This page tracks a search through 11 crystals of space group R-3m for a density of 2.4 g/cm³ within 0.2 g/cm³, with each candidate calculated separately in VASP at the AM05 level. Each candidate's mean atomic mass is known in advance, as shown in the following table.

| candidate | mean atomic mass (u) |
|---|---|
| CoNiO2 | 37.41 |
| ScAlN2 | 24.99 |
| ScGaN2 | 35.67 |
| CaSi2 | 32.08 |
| SiGe4 | 63.72 |
| Ti2AsC | 45.67 |
| B | 10.81 |
| PbSnS2 | 97.51 |
| Li4GaIn2Bi | 67.01 |
| MgPbS2 | 73.91 |
| TiWC2 | 63.93 |

For crystals of space group R-3m, earlier results suggest that the mean atomic mass and the density mostly rise together, so those with a higher mean atomic mass tend to have a higher density. This guides the choice.

1. Starting with CoNiO2, the density is 6.7 g/cm³.
2. That is too high, so a crystal with a lower mean atomic mass is next: B, whose mean atomic mass is 10.81 u. It gives 2.5 g/cm³.

With this result the search is complete, as this crystal is the one we set out to find.